The aim is to find the strain along [1-100] under uniaxial stress at which the volume per atom of Sr2H3I (P-3m1) reaches 20.09 Å³, to within 0.02 Å³. This is determined from calculations with PBE in CP2K. Calculations are available only at -2, -1, 0, +1 and +2 %.

The first run, at +1 %, gives 20.37 Å³. At this stage the result is too high. It is known that stretching a crystal usually gives it more volume, so the search moved to 0 %, which gave 20.28 Å³. The last two runs, joined by a straight line, reach the target at approximately -2.1 %. The next run is therefore at -2 %, which gives 20.09 Å³. This lies within the tolerance, so the search ends here.